Setting the pressure of SiC (P6_3mc) through the uniaxial strain along z

The aim here is to find the uniaxial strain along z at which SiC (P6_3mc) has a pressure of 5.2 GPa, within 0.3 GPa, using PBEsol calculations in the unnamed code. Runs are possible at -3, -2.25, -1.5 and -0.75 % and at no other setting.

The first run, at -3 %, gives 7.2 GPa.
At this point the result is too high. It is known that stretching a crystal lowers the pressure in it, so the search moves to -1.5 %, obtaining 3.4 GPa.
A linear estimate from the last two results puts the target at roughly -2.21 %, so the next run is at -2.25 %. It gives 5.3 GPa.
As this falls within the tolerance, the search is complete after three runs.